At which strain along [100] under uniaxial stress does the band gap of BaSrTi2O6 (I4mm) reach 1.66 eV, within 0.01 eV? Calculations with PBEsol in CP2K 2026.2 answer this. Each candidate setting must come from this list: 0, +1.5, +3 and +4.5 %.

The search opens at 0 % with a result of 1.83 eV.

No setting lies past the first one, and that first run gives a value that is too high. The search therefore turns to the remaining side and tries +3 %, which produces 1.74 eV.

Drawing a straight line through the two latest points puts the target near +5.7 %. At +4.5 %, the nearest setting we can use, the value is 1.66 eV.

That is within the tolerance, so the search stops here.

The following table collects each calculation from the text, in the sequence in which it ran.

```
strain (%)  band gap (eV)
0                    1.83
3                    1.74
4.5                  1.66
```